Calculations with PBEsol in CP2K are used to find the shear strain between [100] and [001] at which Sr2TiO4 (I4/mmm) has a minimum direct gap of 2.13 eV, to within 0.01 eV. The choice is limited to 0, +1.5, +3 and +4.5 %, because runs were possible only at these settings.

The first run, at +1.5 %, gives 2.11 eV. This is too low, and one run does not show which way to go, so a second run is made at +4.5 %. It gives 2.05 eV. From a straight line through the last two runs, the target should be reached near +0.5 %. The run at 0 %, the nearest available setting, gives 2.13 eV. The difference from the target is within the tolerance, and the search was complete after three runs.

The runs described so far are summarised below in the order in which they were made.

```
strain (%)	minimum direct gap (eV)
1.5	2.11
4.5	2.05
0	2.13
```